### A target bulk modulus among crystals that contain gallium

This section searches 12 crystals that contain gallium for a bulk modulus of 144.90 GPa within 4.00 GPa. Each candidate is calculated in turn with PET-OMat-S in UPET 0.3.1. Previous calculations already determine the mean nearest-neighbour distance for every candidate, which the table summarises.

```
candidate           mean nearest-neighbour distance (Å)
Al3GaFeNi3 (P4mm)                                2.4874
MgGaInO4 (Imma)                                  2.0468
Sr2Al5Ga3 (P2)                                   2.7782
GaCo4Ge3 (Pmc2_1)                                2.3911
Ga6Sb5P (Pmm2)                                   2.5893
GaNi6Bi (Pmm2)                                   2.5288
GaHgRe2 (P4/mmm)                                 2.6904
YAlGaN3 (Cm)                                     1.9797
AlGa3InAs5 (R3m)                                 2.5017
Sc4AlGaIn4N10 (Pm)                               2.2337
Mn6GaSn (P-6m2)                                  2.5391
AlGa3In2P6 (Pm)                                  2.4141
```

Earlier results establish a rule that holds for crystals that contain gallium: as the mean nearest-neighbour distance rises, the bulk modulus mostly falls. This rule steers the search.

1. We begin with GaHgRe2, which gives 42.12 GPa.
2. We continue with Sc4AlGaIn4N10, whose mean nearest-neighbour distance is smaller at 2.2337 Å, because the last result is too low. This yields 178.74 GPa.
3. Drawing a straight line through the two latest results, we expect the target at a mean nearest-neighbour distance of about 2.3468 Å. We take GaCo4Ge3, at 2.3911 Å the closest left, and obtain 142.20 GPa.

This crystal is the one the search looks for, so it ends here.